The aim was to find the biaxial strain in the (100) plane that brings the in-plane stress of HfTiPb2O6 (Pmm2) to −2.605 GPa, within a tolerance of 0.200 GPa, on the basis of PBEsol calculations carried out in VASP 6.6.1. Runs can be carried out only at -1, -0.5, +0.5 and +1 %, with no intermediate settings.

Starting at +1 %, we obtain 2.160 GPa. So far the value is too high. It is known that more stretching needs more tensile stress, and the search therefore continues with −0.5 %, for which we obtain −1.222 GPa. According to a linear estimate from the last two runs, the target is reached at about −1.11 %. At −1 %, the closest available setting, we find −2.559 GPa. This agrees with the target of −2.605 GPa within the tolerance, and the search therefore ends here.